I wanted to find the uniaxial strain along z at which ZnGeP2 (chalcopyrite) had a band gap of 0.91 eV, to within 0.01 eV, and ran LDA calculations in the unnamed plane-wave code to find it. The calculations could only be run at -3, -2.25, -1.5, -0.75 and 0 %.

I started at -1.5 %, which gave 0.95 eV.

Too high, and one point was not enough to know the direction. A second run at -0.75 % gave 0.98 eV.

From a linear estimate based on the last two runs, the target lay at about -2.50 %. I used -2.25 %, the nearest setting available, and got 0.91 eV.

That was within the tolerance of the target, so the search stopped there.